To find which of 10 crystals that contain zirconium has a Young's modulus of 132 GPa within 4 GPa, candidates are calculated one at a time with MACE-MPA-0+D3(BJ) in MACE 0.3.16. Earlier calculations provide the formation energy for all candidates, shown in the table.

\begin{tabular}{lr}
\hline
candidate & formation energy (eV/atom) \\
\hline
ZrTiCl8 (P-1) & -1.8843 \\
Zr2HfSiO8 (C222) & -3.3250 \\
ZrHfSn2S8 (C2/m) & -1.0669 \\
ZrHfTi2Se8 (Pm) & -1.1541 \\
ZrTiZn2O6 (C2/m) & -2.5788 \\
Zr3Hf4TiS16 (P-3m1) & -1.6300 \\
Sc4ZrHfO10 (Amm2) & -3.7257 \\
SrZr2PbO6 (Amm2) & -3.0650 \\
SrZrO3 (P4/mbm) & -3.4739 \\
ZrSn3S8 (P2/m) & -0.8024 \\
\hline
\end{tabular}

In earlier results for crystals that contain zirconium, formation energy and Young's modulus have mostly moved in opposite directions, a higher formation energy going with a lower Young's modulus. This helps decide which candidate to try. The search starts with ZrTiCl8, whose Young's modulus comes out as 18 GPa. To bring the value up, a crystal with a lower formation energy is chosen: Sc4ZrHfO10, at -3.7257 eV/atom. It gives 174 GPa. By a linear estimate from the last two results, the target lies near a formation energy of -3.2299 eV/atom. The closest remaining candidate is Zr2HfSiO8 (-3.3250 eV/atom), which gives 134 GPa. This is the crystal the search was looking for, found after three runs.